Finding the pressure that gives BaMg2Sb2 (P-3m1) a chosen band gap

For BaMg2Sb2 (P-3m1), the task is to find the pressure at which the band gap equals 0.787 eV to within 0.005 eV. The runs below are LDA (VWN) calculations done in FLEUR. The structures used here come from an earlier relaxation with PBEsol, not with the method of the present calculations. The set of allowed settings is limited to 0, 1.5, 3 and 4.5 GPa.

As a starting point, we take 3 GPa. The result is 0.777 eV. The value is below the target. With only one run, the direction is not yet known, so we try 4.5 GPa next, which gives 0.747 eV.

The last step went the wrong way. So the next run is on the other side, at 1.5 GPa, and gives 0.802 eV. The search ends without a match. Between 1.5 GPa and 3 GPa the result passes 0.787 eV, yet both values stay outside the tolerance. The best available choice is 3 GPa, which gives 0.777 eV. A linear estimate places the target at about 2.4 GPa.